The task is to find, among 13 lead-doped crystals that contain tellurium, a crystal with a change in volume per atom of 0.553 % within 0.100 %. We use PBEsol in VASP 6.6.1 and treat the candidates one by one.

Earlier calculations give the distance to the site's neighbours of each candidate, as the following table lists.

```
candidate,crystal structure,defect,mean distance to neighbours (Å)
Sb4Te3S3,P1,"Pb-doped, cell of 30 atoms",3.055
GaAgTe2,I-42d,"Pb-doped, cell of 32 atoms",3.069
GaInTe2,R-3m,"Pb-doped, cell of 28 atoms",3.132
AlInTe3,R-3,"Pb-doped, cell of 30 atoms",3.056
AlAgTe2,P3m1,"Pb-doped, cell of 36 atoms",3.030
Zn2Cd3Te5,R3m,"Pb-doped, cell of 30 atoms",3.042
SnTe,I4/mmm,"Pb-doped, +1% biaxial strain in the (001) plane, cell of 32 atoms",3.198
SbTe2,CdI2 type,"Pb-doped, cell of 27 atoms",3.154
La4InTe3,I4/mmm,"Pb-doped, cell of 32 atoms",3.219
AlCuTe2,R-3m,"Pb-doped, cell of 28 atoms",3.019
NiTe2,CdI2 type,"Pb-doped, cell of 27 atoms",2.920
KLiTe,P4/nmm,"Pb-doped, +1.5% biaxial strain in the (001) plane, cell of 24 atoms",3.147
AuSbTe2,R3m,"Pb-doped, cell of 28 atoms",3.084
```

The choice of the next candidate follows a trend seen in earlier results for lead-doped crystals that contain tellurium: a larger distance to the site's neighbours mostly comes with a smaller change in volume per atom.

1. The search starts with Pb-doped AlCuTe2. Its change in volume per atom is 3.933 %.
2. The value lies above the target. We therefore choose Pb-doped SnTe, with a larger distance to the site's neighbours of 3.198 Å, and obtain 0.271 %.
3. A straight line through the last two results puts the target at a distance to the site's neighbours of about 3.184 Å. Among the remaining candidates, Pb-doped SbTe2 comes nearest (3.154 Å), and it gives 0.622 %.

Here the result agrees with the target of 0.553 %, which identifies this crystal as the one sought.